**Screening crystals of four elements by volume per atom**

Using PBE+D3(BJ) in GPAW, we go through 8 crystals of four elements one at a time, looking for a volume per atom of 25.87 Å³ within 0.40 Å³. The mean atomic mass is already known for every candidate, as listed below.

\begin{tabular}{lrr}
\hline
candidate & structure & mean atomic mass (u) \\
\hline
SbAsTeSe2 & P2/m & 96.44 \\
Hf2SiGeTe8 & Cm & 123.21 \\
WMoSe2S2 & Pm & 83.64 \\
Sc2Bi2Te3Se3 & Cm & 112.76 \\
WMoSe3S & Pmn2\_1 & 91.46 \\
ZrTiSeS5 & Pm & 47.30 \\
TaSnSe2S2 & P3m1 & 86.95 \\
V3ReSe4S4 & P-6m2 & 65.26 \\
\hline
\end{tabular}

For crystals of four elements, earlier results suggest a simple rule: a higher mean atomic mass mostly means a larger volume per atom. We follow it here.

Starting with TaSnSe2S2, we get 21.48 Å³. Since the result is below the target, we pick Sc2Bi2Te3Se3, with a higher mean atomic mass of 112.76 u. Result: 28.36 Å³. Drawing a straight line through the two latest results, we expect the target near a mean atomic mass of 103.42 u. We take SbAsTeSe2 (96.44 u) and get 25.84 Å³. The result for SbAsTeSe2 is 25.84 Å³, which meets the target of 25.87 Å³, and we stop after three runs.